**Picking a crystal from crystals of 5 elements by its formation energy**

This page records a search among 10 crystals of 5 elements for a formation energy of −0.573 eV/atom (tolerance 0.100 eV/atom). Calculations were done one by one with MACE-MPA-0 in MACE.

For each candidate, the volume per atom from earlier calculations is as follows.

| candidate | volume per atom (Å³) |
|---|---|
| Al2GaInPN3 (Pm) | 15.58 |
| AlGaCu2Te2Se2 (C2) | 25.34 |
| ScNbAlGaSb2 (Cm) | 20.01 |
| BaSrZrTiO6 (Pm) | 13.94 |
| HfIn2Cu2SnO8 (Imm2) | 13.32 |
| ZrAlAg2BO6 (R3m) | 13.22 |
| MgZnGeSnO6 (R3) | 10.97 |
| NaLiHf4Bi2O12 (Pm) | 13.20 |
| Ba3ZrTiSnO9 (Amm2) | 14.39 |
| AlGa2InAs2N2 (Pc) | 17.72 |

For crystals of 5 elements, earlier results point to a pattern: a larger volume per atom usually comes with a higher formation energy. That is what I went by here.

The search starts at MgZnGeSnO6, whose formation energy is −1.966 eV/atom. That is too low, so next is a crystal with a larger volume per atom: Al2GaInPN3, with 15.58 Å³. It gives −0.511 eV/atom. That is close enough to −0.573 eV/atom, so the search ends with this crystal.